The question addressed here is which of 12 crystals that contain lanthanum reaches a band gap of 3.27 eV, with a tolerance of 0.20 eV. It is answered by calculating the band gap with PW91 in Quantum ESPRESSO, candidate by candidate. The crystal structures had been relaxed with PBE before these calculations were performed. The values of the mean atomic mass, known beforehand for all candidates, are given in the table below.

| candidate | structure | mean atomic mass (u) |
|---|---|---|
| LaRe2SiC | Cmcm | 110.3 |
| La3NbO7 | Cmcm | 56.5 |
| LaLuAl2O6 | I-42m | 46.4 |
| BaLa3Sb3S | P-6m2 | 118.9 |
| La4S3N2 | Pnnm | 75.5 |
| La4Te3N2 | Pnnm | 107.4 |
| LaSc2BO6 | R32 | 33.6 |
| La2I3Br3 | P-6 | 112.3 |
| LaBO3 | P2_1/m | 39.5 |
| LaBi2 | Cmce | 185.6 |
| LaIn2BO6 | R32 | 47.5 |
| LaScAl2O6 | P-3m1 | 33.4 |

Earlier results for crystals that contain lanthanum show that those with a higher mean atomic mass mostly have a smaller band gap. This trend guides the choice of the next candidate.

La3NbO7 is taken as the starting candidate, and its band gap is found to be 2.95 eV. With the value too low, LaIn2BO6 is chosen next for its lower mean atomic mass of 47.5 u. The calculation returns 0.62 eV. The result for LaIn2BO6 moved away from the target, contrary to the rule of thumb, which shows that the mean atomic mass alone does not decide the outcome. The search continues. With the value too low, LaScAl2O6 is chosen next for its lower mean atomic mass of 33.4 u. The calculation returns 3.54 eV. From the last two results, a linear estimate suggests a mean atomic mass of about 34.7 u. The nearest candidate still available is LaSc2BO6, with a mean atomic mass of 33.6 u. It returns 3.41 eV. The result is within the tolerance, and the search ends with this crystal.